The task is to find which of 14 crystals of space group I-4m2 has a density of 6.676 g/cm³, to within 0.200 g/cm³. Calculations with PBEsol in VASP 6.6.1 give the density of one candidate at a time.

We already know the mean atomic mass of every candidate and list it below.

| candidate | mean atomic mass (u) |
|---|---|
| Hg3SeS2 | 124.14 |
| NbMnC | 53.29 |
| LuNbSiGeO8 | 41.38 |
| Mg4AsNCl2 | 32.13 |
| Bi2AsSeCl | 121.46 |
| Si4GeSn | 50.61 |
| NbCoPtSi2 | 80.62 |
| Zn4SbBr2N | 69.64 |
| Cu2AgIr | 106.80 |
| PrMnCoSi2 | 62.19 |
| SrLiMnAs2 | 59.87 |
| Si2PbC3 | 49.90 |
| Al2InSbAs2 | 73.40 |
| NbGaO4 | 37.77 |

Earlier results indicate that, within crystals of space group I-4m2, the density is mostly higher where the mean atomic mass is higher. This trend guides the selection. A calculation for NbMnC, the first candidate, yields 7.348 g/cm³. Since the value is too high, the search moves to Si2PbC3, whose mean atomic mass is lower at 49.90 u. Its result is 6.606 g/cm³. This meets the target of 6.676 g/cm³, so this crystal is the one sought.